The density of Zn3As2 (Pn-3m) is calculated at several values of pressure with PBEsol in VASP, until it reaches 5.99 g/cm³ to within 0.02 g/cm³. The settings open to calculation are limited to 0, 1.5, 3 and 6 GPa.

A first run at 0 GPa yields 5.76 g/cm³.

At this stage the result is too low. It is known that pressure raises the density, so the search moved to 3 GPa, which gave 6.00 g/cm³.

This lies within the tolerance, so the search ends here.